For ZnSnSeC (I2_12_12_1), the strain along [010] under uniaxial stress giving a volume per atom of 19.914 Å³, to within 0.008 Å³, was sought through a series of calculations with PBE in VASP 6.6.1. Calculations could be carried out only at -1.5, -0.75, 0, +0.75 and +1.5 %.

At 0 %, the starting point, the result was 19.995 Å³.

The value so far was too high. Since stretching a crystal usually gives it more volume, the next run used -0.75 %, which gave 19.956 Å³.

A linear estimate from the last two runs gave about -1.56 %, and the calculation was therefore made at -1.5 %, the nearest setting, yielding 19.918 Å³.

This was within the tolerance, and the search ended.